We ask which of 11 crystals that contain silver has a formation energy of -0.61 eV/atom, within 0.03 eV/atom. The formation energy is calculated with rMS-RPBEl in VASP 6.6.1, one candidate at a time. The mean nearest-neighbour distance of every candidate is already known from earlier calculations and is collected below.

```
candidate      structure  mean nearest-neighbour distance (Å)
Cu2Ag        cubic Laves                               2.5723
Ag3Pt             I4/mmm                               2.8475
TiAlAg2           P4/mmm                               2.7636
Al2Ag2Se3S            C2                               2.4070
Al3AgAs2Se2        P-4m2                               2.4846
Al2Ag2SeS3            C2                               2.3685
Ag3Pd         Cu3Au type                               2.8613
AgBS2              I-42d                               2.1075
AlAgS2             I-42d                               2.3524
CuAg3         Cu3Au type                               2.8213
Sc3AgAs2Se2        P-4m2                               2.6381
```

Earlier results give a useful pointer here: among crystals that contain silver, those with a larger mean nearest-neighbour distance tend, in most cases, to have a higher formation energy as well.

A first calculation on TiAlAg2 yields -0.12 eV/atom.

This is too high, so a crystal with a smaller mean nearest-neighbour distance is chosen next: Al2Ag2Se3S, with a mean nearest-neighbour distance of 2.4070 Å. It gives -0.60 eV/atom.

That crystal meets the target within the tolerance, so the search concludes here, having taken two runs.